Finding the strain along [11-20] under uniaxial stress at which BAs (P6_3/mmc) has the desired density

This search concerns BAs (P6_3/mmc): which strain along [11-20] under uniaxial stress brings its density to 3.783 g/cm³, within 0.005 g/cm³? Each run is a calculation with rev-vdW-DF2 in VASP 6.6.1. Runs may be made at 0, +1.5, +3 and +4.5 %. No other settings are possible.

The initial run at 0 % gives a value of 3.892 g/cm³. As stretching a crystal usually lowers its density, and the present result is too high, the setting +3 % lies on the appropriate side. Its run gives 3.816 g/cm³.

The last two runs, joined by a straight line, point to about +4.3 %. At +4.5 %, the nearest setting available, the result is 3.783 g/cm³. This value meets the tolerance, and no further runs are needed.